## Matching a target volume per atom within a set of crystals that contain sulfur

We calculate the volume per atom of 13 crystals that contain sulfur one by one with PBEsol in VASP 6.6.1 until one reaches 19.63 Å³ within 0.40 Å³.

We start from the known mean atomic mass of the candidates, listed below.

\begin{tabular}{lrr}
\hline
candidate & structure & mean atomic mass (u) \\
\hline
SnSeSN2 & I-4m2 & 51.6 \\
Pb6TeSe2S3 & C2/m & 135.4 \\
Mg3ZnSe3S & Amm2 & 50.9 \\
Sr2NiMoS6 & Fm-3m & 52.2 \\
Ag2HgSnSe2S2 & C2 & 94.6 \\
ZnSnS2 & Pm & 62.1 \\
Ge2Pb2TeSe2S & P4/mmm & 109.7 \\
BaCdSO & Cmcm & 74.4 \\
Al3S4 & Fd-3m & 29.9 \\
CaZnHgS3 & P3m1 & 67.0 \\
HgS & P6\_3/mmc & 116.3 \\
Si3SnS8 & Pmmm & 38.3 \\
FeS2 & Pa-3 & 40.0 \\
\hline
\end{tabular}

Earlier results establish a rule that holds for crystals that contain sulfur: the mean atomic mass and the volume per atom mostly rise together. This rule steers the search.

The search starts at Ge2Pb2TeSe2S, whose volume per atom is 25.97 Å³. The result is too high. A lower mean atomic mass points to CaZnHgS3, with 67.0 u, and the calculation gives 24.71 Å³. This is too high, so we turn to a crystal with a lower mean atomic mass: Si3SnS8, with 38.3 u, which gives 18.78 Å³. From a linear estimate through the last two results, the target lies at a mean atomic mass of about 42.4 u. The closest remaining crystal, FeS2 (40.0 u), gives 12.61 Å³. The rule of thumb fails for FeS2, whose result moves away from the target. Other factors besides the mean atomic mass play a part. We continue with ZnSnS2, whose mean atomic mass is higher at 62.1 u, because the last result is too low. This yields 22.81 Å³. A straight line through the last two results crosses the target at a mean atomic mass near 55.2 u. We therefore calculate Sr2NiMoS6, whose mean atomic mass of 52.2 u is closest, and get 19.91 Å³. The value lies within the tolerance, so this is the crystal in question and no further candidates need checking.